Among crystals that contain nitrogen, a crystal with the wanted transverse speed of sound

Which of these 13 crystals that contain nitrogen has a transverse speed of sound of 3.837 km/s, to within 0.050 km/s? We work through them one at a time with PET-OMAD-S+D3(BJ) in UPET. We have the mean atomic mass for all candidates in hand. Here it is.

| candidate | structure | mean atomic mass (u) |
|---|---|---|
| AlN | NiAs type | 20.49 |
| YAl2InN4 | R3m | 39.21 |
| Y2Sc4GaInN8 | Pm | 40.89 |
| ZnSiN2 | R-3m | 30.37 |
| AlGa3InN5 | Cm | 42.10 |
| AlB5P3N3 | Cm | 18.00 |
| MgGeN2 | I-42d | 31.24 |
| Y2Al2In3N7 | R3m | 48.16 |
| ScAl2InN4 | P-42m | 33.72 |
| B4As3N | P-43m | 35.25 |
| Y2Al2Ga3N7 | R3m | 38.50 |
| ScInN2 | P4/mmm | 46.95 |
| InN | wurtzite | 64.41 |

Earlier results tell us that for crystals that contain nitrogen, the transverse speed of sound is mostly lower when the mean atomic mass is higher. That guides the choice here.

1. Our first calculation is for InN: 2.626 km/s.
2. Since we fell short, we look for a lower mean atomic mass. Y2Al2In3N7, at 48.16 u, gives 3.826 km/s.

This is within the tolerance, so the search ends with this crystal after two runs.